The aim here is to find the biaxial strain in the (001) plane at which Zr2NiPtSi4 (Pm) has an in-plane stress of 4.1 GPa, within 0.4 GPa, using PBE calculations in CP2K. Runs are possible at -2, -1, +1 and +2 % and at no other setting.

We start at −1 %, which gives −2.4 GPa. Because more stretching needs more tensile stress and the current value is too low, the workflow selects +1 % as the next setting. It returns 2.2 GPa. A linear estimate from the last two results puts the target at roughly +1.8 %, so the next run is at +2 %. It gives 4.2 GPa. This lies within the tolerance, so the search ends.

The following table records each of the runs in turn, from first to last.

| strain (%) | in-plane stress (GPa) |
|---|---|
| −1 | −2.4 |
| 1 | 2.2 |
| 2 | 4.2 |